Using TPSS in VASP, I searched for the biaxial strain in the (001) plane at which BaSrTiPbO6 (Pmm2) has a band gap of 1.15 eV, with a tolerance of 0.02 eV. Before these calculations, the structures were relaxed using a different method, r2SCAN. Only a fixed set of settings was available for the calculations, namely 0, +0.8, +1.6 and +2.4 %, so the answer has to be one of these.

I started at 0 %, which gives 1.47 eV. The first run used the setting at one end of the available range, and the value it gave was too high. This meant that only the settings on one side of it were left to try, so the next run used +0.8 %, which gave 1.36 eV.

A linear estimate based on the last two runs gives about +2.33 %. The nearest available setting is +2.4 %, and there the result is 1.15 eV. This is within the tolerance: +2.4 % gives 1.15 eV, so three runs were enough to reach 1.15 eV.